**A target density for Ba2TaAlSe6 (P4/mmm) and the pressure that yields it**

At which pressure does the density of Ba2TaAlSe6 (P4/mmm) reach 6.12 g/cm³, within 0.02 g/cm³? We answer this with calculations using SevenNet-0 in SevenNet 0.13.0. The runs are limited to 0, 1, 2 and 3 GPa.

A first run at 0 GPa gives 5.80 g/cm³. So far the result is too low. Since pressure raises the density, we move to 1 GPa. The result is 5.91 g/cm³. Draw a straight line through the last two results. It meets the target near 2.9 GPa. The closest setting we can use is 3 GPa, which gives 6.12 g/cm³. The value lies within the tolerance. We stop after three runs.